Calculations with PBEsol in VASP 6.6.1 were used to find at which strain along [100] under uniaxial stress the transverse strain of SiGeSnN4 (Pm) came to 0.180 %, within 0.020 %. Only -1, -0.5, +0.5 and +1 % were available as settings for the runs.

The first calculation was done at +0.5 % and gave -0.131 %. The value so far was too low. Since a crystal that is stretched in one direction usually shrinks across it, the next run used -0.5 %, which gave 0.125 %. This moved toward the target without reaching it, so the search continued in the same direction to -1 %, which gave 0.249 %. The search closed with no setting inside the tolerance. The results for -1 % and -0.5 %, two neighbouring settings, lay on either side of 0.180 %. Of these, -0.5 % was closer, giving 0.125 %. A linear estimate put the target at roughly -0.72 %.